## Finding the share of Al replaced by Ga at which AlP (zinc blende) reaches a target maximum zone-centre vibration frequency

Calculations with PET-MAD-S 1.6 in UPET are used to determine the share of Al replaced by Ga at which the maximum zone-centre vibration frequency of AlP (zinc blende) equals 433 cm⁻¹, within a tolerance of 1 cm⁻¹. Calculations can be carried out only at the following settings: 0, 25, 50, 75 and 100 %.

Starting at 50 %, the value comes out as 430 cm⁻¹. This lies below the target. A second run at 0 % is needed to establish the direction, and it gives 434 cm⁻¹. Since this is within the tolerance, the search is complete.